### Finding the strain along [0001] under uniaxial stress that gives Ga3Cu2 (P-3m1) its target maximum zone-centre phonon frequency without LO shift

We want the strain along [0001] under uniaxial stress at which the maximum zone-centre phonon frequency without LO shift of Ga3Cu2 (P-3m1) comes to 213.7 cm⁻¹, give or take 1.0 cm⁻¹. Calculations with PBEsol in the unnamed plane-wave code should tell us. The settings available for runs are 0, +0.75, +1.5 and +2.25 %, and only those.

Starting point: +0.75 %, which gives 222.6 cm⁻¹. Since the result is too high and a single run gives no direction, we add a run at 0 %, which gives 231.5 cm⁻¹. A linear estimate from the last two points puts the target near +1.50 %, so we run the closest setting, +1.5 %, and get 214.1 cm⁻¹. The search ends here, since this is within the tolerance. Total: three runs.